We search 11 crystals with the rock-salt structure for one with a volume per atom of 14.1 Å³, within 1.0 Å³. Each candidate is calculated separately with rev-vdW-DF2 in CP2K 2026.2.

For all candidates, the mean atomic mass is known in advance:

| candidate | mean atomic mass (u) |
|---|---|
| TiN | 30.9 |
| TiC | 29.9 |
| SnTe | 123.2 |
| ScSb | 83.4 |
| GaN | 41.9 |
| YAs | 81.9 |
| PbTe | 167.4 |
| ScAs | 59.9 |
| YN | 51.5 |
| ScP | 38.0 |
| ScBi | 127.0 |

Among crystals with the rock-salt structure, mean atomic mass and volume per atom mostly rise together: a higher mean atomic mass tends to mean a larger volume per atom. This guides our choice.

The search begins with ScBi. The result is 27.6 Å³. Above target. ScAs has a lower mean atomic mass, 59.9 u, and gives 20.5 Å³. Too high. Next is TiC, whose mean atomic mass is lower, at 29.9 u. The result is 10.1 Å³. Fitting a straight line to the last two results points to about 41.4 u in mean atomic mass. Among those left, GaN is nearest with 41.9 u. Its result is 9.8 Å³. The result for GaN moved away from the target, against the rule of thumb. So the mean atomic mass is not all that counts. We continue. Since the result is too low, the next candidate has a higher mean atomic mass: YN, at 51.5 u, giving 14.7 Å³. This is the crystal we wanted. We stop here.